# Reaching a target density of states near the Fermi level in Zr2InCoNi (Cmmm) by varying the biaxial strain in the (001) plane

The task is to find the biaxial strain in the (001) plane that brings the density of states near the Fermi level of Zr2InCoNi (Cmmm) to 0.747 states/eV per atom, within 0.007 states/eV per atom. Each run is a PBEsol calculation in VASP. Only the settings -1.5, -0.75, 0, +0.75 and +1.5 % are open to us.

We begin at 0 %. The result is 0.707 states/eV per atom. We are below the target. To learn the direction, a second run is needed. At +1.5 % it gives 0.633 states/eV per atom. A straight line through the last two runs reaches the target at about -0.81 %. The nearest available setting is -0.75 %. It gives 0.745 states/eV per atom. That result is close enough to the target of 0.747 states/eV per atom. The search stops here.

Below, each run appears once, in the order in which it was made.

\begin{tabular}{lr}
\hline
strain (\%) & DOS within 0.2 eV of the Fermi level (states/eV per atom) \\
\hline
0 & 0.707 \\
1.5 & 0.633 \\
-0.75 & 0.745 \\
\hline
\end{tabular}